We look for the share of S replaced by O at which ZnS (zinc blende) has a mean nearest-neighbour distance of 2.0739 Å, within 0.0200 Å, using PBE calculations in Quantum ESPRESSO. Calculations are available only at the following settings: 0, 25, 50, 75 and 100 %.

We start at 50 % and obtain 2.1216 Å.

The value is above the target, but the direction is not yet known, so we try 100 %. This gives 1.9993 Å.

A straight line through the last two runs reaches the target at about 70 %. The nearest available setting is 75 %, which gives 2.0631 Å.

This lies within the tolerance of the target, so the search ends after three runs.